To find the biaxial strain in the (0001) plane at which Ge3N4 (P31c) has a birefringence of 0.007 (within 0.003), I ran a series of PBEsol calculations with the unnamed code. The calculations can only be done at -2.4, -1.6, -0.8 and 0 %, not at values in between.

The search begins at 0 %, which gives -0.011. The first run used the setting at the very end of the range, and its result was too low, so the search continued with the settings on the only side left, beginning with -0.8 %. It gave 0.006. That is within the tolerance of the target, so the search stops here.